InAlN2 (R-3m) and strain along [0001] under uniaxial stress: a step-by-step search for a wanted density

In this example we want to find the strain along [0001] under uniaxial stress at which the density of InAlN2 (R-3m) comes to 6.47 g/cm³, within 0.01 g/cm³. We answer this with calculations using PBE in CP2K. Only 0, +0.75, +1.5 and +2.25 % are available as settings for the runs, and any answer must be chosen from among them.

At 0 %, the starting point of the search, the result is 6.51 g/cm³.
Because the current value is too high, we need to push it the other way. Here a basic physical fact helps: stretching a crystal usually lowers its density. Following it, we choose +1.5 % and obtain 6.44 g/cm³.
If we draw a straight line through the two most recent results, it meets the target near +0.86 %. We therefore run at +0.75 %, the closest available setting, and get 6.47 g/cm³.
This is close enough to 6.47 g/cm³ to count as a match, so no further runs are needed. In total we made three runs.